# A target maximum atomic spin moment among crystals that contain rhenium

Among 11 crystals that contain rhenium, we look for one with a maximum atomic spin moment of 0.891 μB, to within 0.040 μB. Each candidate is calculated in turn, with r2SCAN+rVV10 in VASP.

From earlier calculations we already know the volume per atom of each candidate:

```
candidate,volume per atom (Å³)
Re2S4Cl5 (P1),25.8
ReMoTe4 (P-6m2),26.0
ReWTe4 (P-6m2),26.2
Re2Se4Cl5 (P1),27.2
ReCl6 (R-3),23.6
ReSnSe4 (P2/m),23.6
ReTe2 (CdI2 type),25.8
ReMoS4 (P-6m2),18.0
ReWTe4 (P-3m1),26.0
ReTe2Cl12 (P-1),26.8
Re2Cl5O4 (P1),21.3
```

The choice is guided by earlier results for crystals that contain rhenium, in which those with a larger volume per atom mostly have a larger maximum atomic spin moment. The first candidate, Re2Cl5O4, comes out at 0.782 μB. That is too low, so next we take a crystal with a larger volume per atom: ReCl6, whose volume per atom is 23.6 Å³. It gives 0.926 μB. Close enough to 0.891 μB. This crystal is the one we were after.